## Search among crystals that contain bromine for a crystal with the wanted minimum direct gap

We search 11 crystals that contain bromine for a minimum direct gap of 4.96 eV, within 0.20 eV, running PBEsol in VASP on a single candidate at each step.

The following table lists the formation energy for each candidate, taken from earlier calculations.

\begin{tabular}{lr}
\hline
candidate & formation energy (eV/atom) \\
\hline
K4Br2O (I4/mmm) & -1.53 \\
Cs2BrCl (Heusler) & -1.94 \\
Ag3SBr (R32) & -0.15 \\
LiAlBr4 (Cmmm) & -1.34 \\
Cd2BrCl3 (P-6m2) & -0.89 \\
Sr2PBr (R-3m) & -1.64 \\
Na5Br4F (I4/mmm) & -1.75 \\
K2SI3Br3 (R3m) & -0.86 \\
CsHgBr3 (P6\_3mc) & -1.14 \\
Cs2Ca2BrCl5 (Cmmm) & -2.30 \\
Cs2Pb2I3Br3 (Cmmm) & -1.29 \\
\hline
\end{tabular}

Among crystals that contain bromine, a higher formation energy mostly goes with a smaller minimum direct gap, according to earlier results. The search uses this to choose among the candidates.

We start with K4Br2O, which gives 0.99 eV.

To bring the result up toward the target, we choose a lower formation energy: Cs2Ca2BrCl5 with -2.30 eV/atom, giving 5.03 eV.

With this result, the crystal matches the target, and the search finishes.